The question is at which share of Se replaced by S the refractive index of BeSe (zinc blende) reaches 2.33, within 0.01. I answer it with PBE calculations in the unnamed plane-wave code. For this check, calculations are possible at 0, 25, 50, 75 and 100 % only, and I cannot add intermediate settings.

A first calculation at 25 % yields 2.41. The value is above the target. With only one point I cannot tell which way to move, so I ran a second calculation at 50 %, which gives 2.37. A linear estimate from the last two points puts the target near 75 %. I ran the closest setting, 75 %, and got 2.33. The result is within tolerance of the target, so no further runs are needed. Total: three runs.